# Finding a crystal of the required minimum direct gap among crystals that contain tin

The question is which of 9 crystals that contain tin has a minimum direct gap of 0.61 eV, to within 0.04 eV. The minimum direct gap is calculated for one candidate at a time with rev-vdW-DF2 in VASP.

The volume per atom of each candidate is known from earlier calculations:

| candidate | volume per atom (Å³) |
|---|---|
| Ge6Sn2Se5S3 (Pm) | 23.68 |
| HfSnS4 (P3m1) | 22.71 |
| Sn3Se5S (P3m1) | 25.71 |
| ZnSnSe2 (R3m) | 27.63 |
| GeSnO4 (P-3m1) | 12.45 |
| HfSn2Se3S3 (Cm) | 24.59 |
| GeSnSe2 (Pma2) | 25.95 |
| PtSn2Se2S4 (P-3m1) | 22.25 |
| MgZn2SnO4 (Cm) | 12.53 |

Among crystals that contain tin, a larger volume per atom has mostly gone with a smaller minimum direct gap in earlier results. The search uses this as a guide.

Starting with GeSnO4: 1.92 eV.

Above target, hence a candidate with a larger volume per atom: GeSnSe2, with 25.95 Å³, giving 0.52 eV.

On a straight line through the last two results, the target would lie at a volume per atom of roughly 25.08 Å³. Among the remaining candidates HfSn2Se3S3 comes closest, with 24.59 Å³. It gives 0.63 eV.

That is the one. Three runs in all.